Which of 13 crystals that contain magnesium has a minimum direct gap of 1.535 eV, within 0.100 eV? To answer this, I calculated the minimum direct gap of one candidate after another with PBE in the unnamed plane-wave code.

The table below gives the mean nearest-neighbour distance of every candidate, taken from earlier calculations.

| candidate | structure | mean nearest-neighbour distance (Å) |
|---|---|---|
| Mg2HfSnO6 | R3 | 2.05 |
| MgCdSeS | P3m1 | 2.55 |
| Mg3AlGaO6 | R3m | 1.96 |
| MgSnPb4Te6 | P-3m1 | 3.20 |
| MgO | Pm-3n | 1.99 |
| MgWO4 | I4_1/amd | 1.83 |
| Mg2Zn4Se5S | P3m1 | 2.48 |
| Mg5Te2S3 | R3m | 2.53 |
| MgZnCd4Te6 | Cm | 2.79 |
| MgZnO2 | Pmc2_1 | 1.99 |
| Mg2Zn3Te3Se2 | R3m | 2.63 |
| Mg2InAgSe4 | Cm | 2.59 |
| MgCd3O4 | P3m1 | 2.13 |

Earlier results for crystals that contain magnesium show that those with a larger mean nearest-neighbour distance mostly have a smaller minimum direct gap. I used this to guide the choice of the next candidate.

1. For the first candidate, MgSnPb4Te6, the calculation gives 0.644 eV.
2. The value is below the target. Moving to a smaller mean nearest-neighbour distance, I calculated MgZnCd4Te6, whose mean nearest-neighbour distance is 2.79 Å, and found 0.842 eV.
3. To raise the result, I turned to MgCdSeS, which has a smaller mean nearest-neighbour distance of 2.55 Å. Its result is 1.379 eV.
4. Linearly, the last two results suggest a mean nearest-neighbour distance of roughly 2.48 Å. The nearest remaining candidate, Mg2Zn4Se5S (2.48 Å), gives 1.480 eV.

This crystal is therefore the one I was looking for.